This section searches for the pressure that brings the lattice parameter c of IrMoSiGe (Pmm2) to 12.88 Å, to within 0.01 Å, using PBE calculations in CP2K 2026.2. Only the settings 0, 3, 6 and 9 GPa are available for runs.

The first run, at 0 GPa, gives 12.99 Å.

Here the value is too high, and pressure usually shortens the lattice parameters. This points to 3 GPa as the next setting, which yields 12.94 Å.

A straight line through the last two runs reaches the target at about 6.6 GPa. The nearest available setting is 6 GPa, which gives 12.88 Å.

The result lies within the tolerance, and the search stops here.